# Reaching a chosen density in SiC (zinc blende) by adjusting biaxial strain in the (110) plane

At which biaxial strain in the (110) plane does the density of SiC (zinc blende) reach 3.02 g/cm³, within 0.01 g/cm³? To answer this, calculations with EDIP in LAMMPS are run at several settings. A run is possible at each of 0, +1.5, +3 and +4.5 %, and these are the only settings we can use.

Starting at +1.5 %, we obtain 3.14 g/cm³. The result up to this point is too high. It is known that stretching a crystal usually lowers its density, so the setting has to be shifted accordingly, and with +3 % the calculation gives 3.08 g/cm³. The linear estimate based on the two most recent runs is about +4.5 %. Since +4.5 % is the nearest setting available, we calculate there and find 3.02 g/cm³. That is within the tolerance around the target of 3.02 g/cm³, which brings the search to an end.